### What biaxial strain in the (001) plane gives SiGeSn2O8 (P2/m) the density we are after

The aim was a density of 6.384 g/cm³ for SiGeSn2O8 (P2/m), within 0.009 g/cm³, by adjusting the biaxial strain in the (001) plane. All runs were r2SCAN+D3(BJ) calculations in the unnamed plane-wave code. The set-up only allows runs at -3, -2, -1 and 0 %, so I can't check any intermediate values.

Starting at 0 %, I obtained 6.330 g/cm³. Because stretching a crystal usually lowers its density, a value that is too low tells you which side of the range to search. I therefore went to -1 % and got 6.384 g/cm³. That falls within the tolerance, so no further runs were needed.